Which share of Na replaced by K gives Na (bcc) a density of states near the Fermi level of 0.777 states/eV per atom? A deviation of up to 0.020 states/eV per atom is accepted. The density of states near the Fermi level is calculated with PBE in VASP. The choice of setting is limited to 0, 25, 50, 75 and 100 %.

Start at 50 %. This gives 0.606 states/eV per atom. The value is too low. One run cannot tell the direction. We try 25 % next and get 0.537 states/eV per atom.

The step went the wrong way. A run at 75 %, on the opposite side, gives 0.684 states/eV per atom. The step helped but fell short. Continuing to 100 % gives 0.774 states/eV per atom. Close enough to the target of 0.777 states/eV per atom. The search ends after four runs.